At what biaxial strain in the (0001) plane does FeNiPt (P3m1) reach a density of 13.195 g/cm³, to within 0.030 g/cm³? Calculations with SevenNet-l3i5 in SevenNet can settle this. The settings available are 0, +1, +2 and +3 %. No other values can be run.

The run at 0 % is the starting point, and it yields 13.551 g/cm³.

At this point the result is too high. The physics helps here: stretching a crystal usually lowers its density. So +2 % is the sensible next step, and it returns 13.198 g/cm³. That meets the target within the tolerance, and the search ends here.